The aim is to find the biaxial strain in the (010) plane at which TiNbW2O8 (P2/m) has a mean nearest-neighbour distance of 2.005 Å (tolerance 0.002 Å). Calculations were run with PBEsol in VASP 6.6.1. The available settings are limited to 0, +1, +2 and +3 %.

The first run, at +1 %, gives 1.986 Å. The current value is too low, and stretching a crystal usually moves its atoms apart. The search therefore continued with +2 %, which produced 1.995 Å. The last two runs, joined by a straight line, point to about +3.1 %. Taking the nearest available setting, +3 %, gives 2.005 Å. The value is accepted, being within the tolerance, and the search ends.